Which biaxial strain in the (0001) plane brings the volume per atom of Mg (hcp) to 21.4 Å³? We accept results within 0.1 Å³. Each run is done with UPET at the PET-OMAD-S level. Only the settings -3, -1.5, 0, +1.5 and +3 % are available for runs.

Run 1 is at 0 % and gives 22.4 Å³.

So far the result is too high. From physics, stretching a crystal usually gives it more volume. The next setting is chosen on the side this points to. -3 % gives 21.4 Å³. This value is close enough to the target of 21.4 Å³. The search took two runs.